The aim was to find, among 12 crystals of space group C2, one whose minimum direct gap is 2.8 eV to within 0.2 eV. I used HSE06 in VASP 6.6.1 and calculated one candidate at a time. I had relaxed the crystal structures with PBEsol before these calculations. The table below gives the known mean atomic mass of every candidate.

| candidate | mean atomic mass (u) |
|---|---|
| In2Cu2Te3S | 96 |
| Si3SnO8 | 28 |
| SiSnS4 | 46 |
| ZrTi2O6 | 31 |
| HfSn3Se2S6 | 74 |
| YScSi2O7 | 27 |
| HfTiO4 | 48 |
| YSc2In3N6 | 51 |
| SnSiO4 | 35 |
| Al2Cu2Te3S | 74 |
| BiSbS3 | 85 |
| ZrSiO4 | 31 |

I relied on a trend seen in earlier results for crystals of space group C2: where the mean atomic mass is higher, the minimum direct gap mostly falls.

I started with YScSi2O7, which gives 6.8 eV.

That is too high, so I turned next to a crystal with a higher mean atomic mass: HfSn3Se2S6, whose mean atomic mass is 74 u. It gives 1.0 eV.

A straight line through the last two results puts the target at a mean atomic mass of about 59 u. Of the remaining candidates, YSc2In3N6 comes closest (51 u), and it gives 2.8 eV.

So this is the crystal that the search was meant to find, reached after three runs.